The question was at which biaxial strain in the (0001) plane the volume per atom of TaSe2 (CdI2 type) reached 20.07 Å³, within 0.05 Å³. I answered it with calculations using PBE+D3(BJ) in VASP. The calculations could only be run at -3, -2, -1 and 0 %.

At -2 %, the first result was 20.40 Å³.

The result so far was too high, and stretching a crystal usually gives it more volume. That pointed to -3 % as the next setting, which gave 20.09 Å³. The result was within the tolerance, which ended the search after two runs.